## Screening crystals that contain niobium by their Young's modulus

The task is to find, among 11 crystals that contain niobium, a crystal whose Young's modulus is 25.2 GPa, allowing a deviation of 6.0 GPa. We calculate the candidates one after another with MACE-MPA-0 in MACE 0.3.16. Before we begin, it is helpful to see the volume per atom of each candidate. The values in the table come from earlier calculations.

```
candidate,structure,volume per atom (Å³)
NbWSiC,P4/mmm,13.433
NbCr2N3,Immm,9.461
Zr3HfNbN5,Imm2,11.885
NbRu,P4/mmm,16.016
NbVSiC,R3m,13.063
TaNb2C3,Cm,11.752
NbVN2,Pmma,9.761
K3NbAg6P2S12,I222,24.102
SrNbAl2O6,P4/mmm,10.235
Nb3Co3Si2Ge,P-6,13.759
YNbC2,R-3m,13.364
```

Earlier results for crystals that contain niobium show that those with a larger volume per atom mostly have a lower Young's modulus. We use this trend to guide our choice.

We begin with NbVSiC. Its Young's modulus comes out as 175.2 GPa. The result exceeds the target. Following the rule of thumb, we move to a larger volume per atom and calculate NbRu, whose volume per atom is 16.016 Å³. The result is 160.0 GPa. We are above the target, so we look for a larger volume per atom. The choice falls on K3NbAg6P2S12, with 24.102 Å³, which gives 29.0 GPa. Since the value lies within the tolerance, this is the crystal we set out to find. In total the search required three runs.